At which pressure does GeSb2S4 (R3m) reach a lattice parameter c of 36.715 Å, within 0.100 Å? This is determined by calculations with rVV10 in Quantum ESPRESSO 7.5. Calculations are available only at 0, 1.5, 3 and 6 GPa.

The search starts at 0 GPa, which gives 38.118 Å. Value so far: too high. Physically, pressure usually shortens the lattice parameters. The search therefore moves to 1.5 GPa, with the result 37.305 Å.

Fitting a straight line to the last two results puts the target near 2.6 GPa. The run at 3 GPa, the closest available setting, gives 36.734 Å. The result matches 36.715 Å within the tolerance. The search ends after three runs.

Table of runs, in the order performed:

| pressure (GPa) | c (Å) |
|---|---|
| 0 | 38.118 |
| 1.5 | 37.305 |
| 3 | 36.734 |